Calculations with PET-MAD-S 1.6, performed in UPET, are used to determine the biaxial strain in the (001) plane at which NbNi3 (I4/mmm) attains a volume per atom of 11.953 Å³, within 0.020 Å³. The admissible settings for a run are limited to -1.5, -0.75, 0, +0.75 and +1.5 %.

The first run, at 0 %, gives 12.050 Å³.

At this stage the result was too high. It is known that stretching a crystal usually gives it more volume. Accordingly, the search moved to -1.5 %, where the calculated value was 11.861 Å³.

The straight line through the two most recent points crosses the target at about -0.77 %. A run at -0.75 %, the nearest available setting, gives 11.954 Å³.

This satisfies the tolerance. In total the search comprised three runs.

The following table gives all runs in order of execution.

```
strain (%)  volume per atom (Å³)
0                         12.050
-1.5                      11.861
-0.75                     11.954
```